### The minimum direct gap of crystals that contain indium compared with a target value

We look for a crystal with a minimum direct gap of 1.6 eV, allowing 0.1 eV, among 14 crystals that contain indium. One candidate at a time is calculated with G0W0@PBE in VASP. All structures were first relaxed with PBEsol. Only then were the listed properties calculated, with a different method. Before the search begins, the mean atomic mass is already available for every candidate, as shown below.

| candidate | structure | mean atomic mass (u) |
|---|---|---|
| Al4GaInP6 | C222 | 39.86 |
| ScGa2InN4 | P3m1 | 44.41 |
| LaYIn2O6 | P3m1 | 55.35 |
| InB3N4 | P-43m | 25.41 |
| Al3Ga2InN6 | P3m1 | 34.94 |
| AlIn3AsP3 | P3m1 | 67.41 |
| InTlS2 | R-3m | 95.83 |
| AlGaIn2P4 | P3m1 | 56.28 |
| NbIn2SbO8 | P2 | 47.69 |
| ScGa2InO6 | P3m1 | 39.52 |
| Ga5InAs3P3 | Cm | 65.09 |
| AlInO3 | Cm | 37.96 |
| AlInO3 | P6_3/mmc | 37.96 |
| AlGaIn2O6 | P-6m2 | 42.23 |

Earlier data on crystals that contain indium show a tendency that helps here. Those with a higher mean atomic mass mostly have a smaller minimum direct gap, and the next candidate is chosen accordingly.

First calculated is AlIn3AsP3, and the result is 1.2 eV. Since the result lies below the target, we turn to a crystal with a lower mean atomic mass. This is Ga5InAs3P3, at 65.09 u, and it gives 1.4 eV. The value is too low. A lower mean atomic mass should help, so AlGaIn2P4 (56.28 u) is next. Its result is 1.6 eV. That is within the tolerance of the target, and this crystal is the one we wanted.